For ZrTa3Si2 (Pmc2_1), we seek the biaxial strain in the (001) plane at which the density comes to 11.7 g/cm³ within 0.1 g/cm³, using PET-MAD-S 1.6 calculations in UPET. Calculations are available only at -1.5, 0, +1.5 and +3 %, so the answer must be chosen from these settings.

Starting at 0 % gives 11.4 g/cm³. Because stretching a crystal usually lowers its density, a value that is too low calls for a move to -1.5 %. That setting gives 11.7 g/cm³. The target of 11.7 g/cm³ is thereby reached within the tolerance, after two runs in total.